Among 11 crystals that contain tantalum, we look for a Debye temperature of 366 K, with a tolerance of 10 K. The Debye temperature is calculated with r2SCAN in VASP 6.6.1, one crystal after another. For each candidate the mean nearest-neighbour distance is already known from earlier calculations:

```
candidate    structure  mean nearest-neighbour distance (Å)
TaW               Cmmm                                 2.78
TaC          rock salt                                 2.23
TaO              Pm-3m                                 2.11
TiTaSi4           F222                                 2.53
TaPt            P4/mmm                                 2.81
TaMoN2           P-6m2                                 2.21
KTaO3             Cmmm                                 2.14
TaSi         rock salt                                 2.57
TaV2       cubic Laves                                 2.66
ZrTaC2          P4/mmm                                 2.28
TaTe4           P4/mcc                                 2.89
```

For crystals that contain tantalum, earlier results suggest that as the mean nearest-neighbour distance rises, the Debye temperature tends to fall. That helps in choosing which candidate to try.

For TiTaSi4, the first candidate, the Debye temperature is 606 K.

Too high, so we pick a larger mean nearest-neighbour distance. For TaPt, with 2.81 Å, we get 335 K.

A linear estimate from the last two results places the target near a mean nearest-neighbour distance of 2.78 Å. The closest remaining candidate is TaW, with 2.78 Å. It gives 264 K.

The rule of thumb fails for TaW, whose result lies further from the target. So the mean nearest-neighbour distance is only part of the story, and we go on. Since the value is too low, we move to TaSi, which has a smaller mean nearest-neighbour distance (2.57 Å). The result is 360 K.

This crystal meets the target of 366 K, so the search stops after four runs.